Among 8 films with (100) faces that contain nitrogen, we look for a density of states near the Fermi level of 0.62 states/eV per atom, within 0.01 states/eV per atom. The density of states near the Fermi level of each candidate is calculated in turn, with LDA in VASP 6.6.1.

Before starting, it helps to look at what is already known. The mean nearest-neighbour distance of each candidate has been calculated before and is given below.

```
candidate       crystal structure                    film  mean nearest-neighbour distance (Å)
Zr6CN5(100)                  C2/m                   4.8 Å                                 2.21
LaNiBN(100)                P4/nmm                   7.4 Å                                 1.83
Cu2IN(100)                  I-4m2                   7.1 Å                                 1.99
Ti3MoN2(100)                 Imm2                   8.2 Å                                 2.00
Al2GaAsN2(100)              I-4m2                   5.1 Å                                 1.96
ZrHf3N4(100)                 Imm2                   4.7 Å                                 2.08
WMoN2(100)                   Pnnm                   4.9 Å                                 2.07
W4P3N(100)                      –  11 Å, N at the surface                                 2.26
```

Among films with (100) faces that contain nitrogen, a larger mean nearest-neighbour distance has mostly gone with a higher density of states near the Fermi level in earlier results. This tells us where to look first.

We start with Zr6CN5(100). Its density of states near the Fermi level is 0.46 states/eV per atom. Since we are below the target, we move to a larger mean nearest-neighbour distance. The candidate is W4P3N(100) (2.26 Å), and it gives 0.62 states/eV per atom. This crystal is the one we were looking for, since its result lies within the tolerance of the target.